The question was which isotropic strain gave MoP (P-6m2) a shortest interatomic distance of 2.497 Å, within 0.009 Å. It was answered with calculations using PBE in the unnamed code. The set of settings at which runs could be made was restricted to -2.17, 0, +1.62 and +5.35 %.

At 0 %, the first run gave 2.461 Å.

Because stretching the lattice lengthens the bonds, a result that was too low indicated which side to search next. The workflow ran +1.62 % and obtained 2.500 Å. The tolerance was met at this point, and the search ended.